At what biaxial strain in the (001) plane is the volume per atom of La2CuO4 (Cmce) equal to 13.256 Å³, within 0.010 Å³? We settle this with PBEsol calculations in VASP 6.6.1. Calculations can be done at -1, 0, +1 and +2 % and at no other settings.

At 0 %, the first result is 13.347 Å³.

So far the result is too high. We know that stretching a crystal usually gives it more volume. That points us to -1 %, and this run gives 13.251 Å³. This lands close enough to 13.256 Å³, and we stop.